The pressure at which InAgO2 (R-3m) reaches a target lattice parameter a

At which pressure does InAgO2 (R-3m) have a lattice parameter a of 3.0922 Å, within 0.0090 Å? We answer this question with PBEsol calculations in VASP. Our runs are limited to the settings 0, 5, 10 and 20 GPa.

We begin with a run at 0 GPa, which gives 3.2855 Å. So far the result is too high. We know that pressure usually shortens the lattice parameters. This points to 5 GPa, which yields 3.2291 Å. We fit a straight line to the last two runs and find the target at roughly 17.1 GPa. Running at 20 GPa, the nearest available setting, gives 3.0982 Å. This lies within the tolerance of the target, so the search ends after three runs.